Aim: find among 11 crystals that contain cadmium one whose elastic constant C12 is 85 GPa, within 3 GPa. Candidates are run one by one with PET-OMat-S in UPET. The volume per atom of each candidate is known from earlier calculations:

| candidate | structure | volume per atom (Å³) |
|---|---|---|
| Mn2CdNi | P4/mmm | 14.861 |
| CdAu | CsCl type | 19.500 |
| CdCoIrSi | P4mm | 14.045 |
| LaCd2Ge2 | P-3m1 | 25.393 |
| CdNiO2 | R-3m | 11.386 |
| Be2CdHgTe4 | P3m1 | 29.266 |
| Cd2Pt | antifluorite | 22.519 |
| CdS | zinc blende | 26.149 |
| CdO | wurtzite | 17.076 |
| HfCd2GeO6 | R3 | 11.841 |
| Cd3CoAgPt3 | P4mm | 17.064 |

As a guide: in earlier results for crystals that contain cadmium, a larger volume per atom usually came with a lower elastic constant C12.

First up is Be2CdHgTe4, which gives 28 GPa.

The value falls short, so we pick CdAu, with a smaller volume per atom of 19.500 Å³. Result: 86 GPa.

That matches the target of 85 GPa. Search closed after two runs.